### Search among crystals that contain niobium for a given bulk modulus

Out of 9 crystals that contain niobium, I want one whose bulk modulus comes to 118.5 GPa within 4.0 GPa. The calculations use PET-MAD-S 1.6 in UPET 0.3.1, and I do them for one candidate at a time. The table below lists the mean nearest-neighbour distance of each candidate from earlier calculations.

```
candidate         mean nearest-neighbour distance (Å)
Nb2AsN (Pc)                                      2.22
NbVP2 (Imm2)                                     2.44
Nb6AlAu (Pm-3)                                   2.66
Nb3W3C5 (Cm)                                     2.15
TaNb3As2P2 (Cm)                                  2.55
ZrHfNb2N4 (Pmm2)                                 2.23
TaNb3Sb4 (Pmm2)                                  2.80
NbVB4 (Immm)                                     1.96
Ta2Nb3CN4 (Cm)                                   2.21
```

Earlier results for crystals that contain niobium show that those with a larger mean nearest-neighbour distance mostly have a lower bulk modulus. This relation guides the choice among the candidates.

The first candidate is NbVP2, with a bulk modulus of 173.2 GPa.

That is too high, so the next candidate should have a larger mean nearest-neighbour distance. I chose Nb6AlAu, whose mean nearest-neighbour distance is 2.66 Å. It gives 145.0 GPa.

Since the result is above the target, I picked a crystal with a larger mean nearest-neighbour distance: TaNb3Sb4, at 2.80 Å. It gives 116.0 GPa.

That is within tolerance of the target, so this is the crystal the search was for.